The question is which biaxial strain in the plane normal to [001] gives MgTe (wurtzite) a pressure of -0.66 GPa, to within 0.04 GPa, and it is answered by PBE calculations in the unnamed code. Calculations are available only at +0.6, +1.2, +1.8, +2.4 and +3 %, so the answer has to be chosen from among these settings.

The first run, at +2.4 %, gives -0.90 GPa. The result up to now is too low. It is known that stretching a crystal lowers the pressure in it, so the setting should be changed in that sense, and we therefore try +1.8 %, obtaining -0.69 GPa. This is within the tolerance, so the search ends here after two runs.